Problem: 9 crystals of space group C2/c are candidates for a density of 2.74 g/cm³, within 0.10 g/cm³. We calculate them one by one with PBEsol in the unnamed plane-wave code. The table below lists the mean atomic mass of each candidate, known in advance.

| candidate | mean atomic mass (u) |
|---|---|
| Ga | 69.72 |
| Nb2O5 | 37.97 |
| Rb | 85.47 |
| In | 114.82 |
| PdP2 | 56.12 |
| Mg2NbN3 | 30.59 |
| LaNbO4 | 49.30 |
| V3O5 | 29.10 |
| P3N5 | 20.37 |

Earlier results for crystals of space group C2/c show that a higher mean atomic mass mostly goes with a higher density. This guides the choice.

First, V3O5. Its density comes out as 4.87 g/cm³. This is too high, so a crystal with a lower mean atomic mass comes next: P3N5, with a mean atomic mass of 20.37 u. It gives 2.72 g/cm³. The search ends here: this crystal is the one sought, after two runs.